This section finds the biaxial strain in the (100) plane at which the minimum direct gap of YBiSeO2 (Cmcm) comes to 1.66 eV, within 0.01 eV, using calculations with PBEsol in SIESTA. All structures used here had previously been relaxed with HSE06. Calculations are available only at -1.2, 0, +1.2 and +2.4 %.

Starting at −1.2 %, the result is 1.91 eV. The search began at the end of the range of settings, where the result came out too high. This leaves settings on one side only. With +1.2 % the calculation gives 1.77 eV. On a straight line through the last two runs, the target falls at roughly +3.1 %. The next run is therefore at +2.4 %, which gives 1.66 eV. Since the value is now within the tolerance, no further runs are needed. The search took three runs in all.